This part asks at which pressure the maximum atomic spin moment of Mg2CdFeO4 (P4/mmm) comes to 2.531 μB, with a tolerance of 0.008 μB. To answer this, calculations were run with PBE in the unnamed plane-wave code. A separate method, PBEsol, was used to relax the crystal structures before these calculations were made. No settings other than 0, 2.5, 5, 7.5 and 10 GPa can be used in the calculations.

The value at 0 GPa, the first setting tried, is 2.740 μB. Since the first result was too high and it came from the setting at the very end of the range, the search had to move in the only direction left. This led to 2.5 GPa, which gave 2.622 μB. A linear estimate from the last two runs gives about 4.4 GPa. The next run is therefore made at 5 GPa, the nearest available setting, and gives 2.559 μB. Since the last step was in the right direction but too small, the next run is made at 10 GPa. The value there is 2.514 μB. From the last two runs, a straight line would reach the target near 8.1 GPa. Since the nearest available setting is 7.5 GPa, the next run uses it and gives 2.533 μB. The result is within the tolerance, so the search is complete after five runs.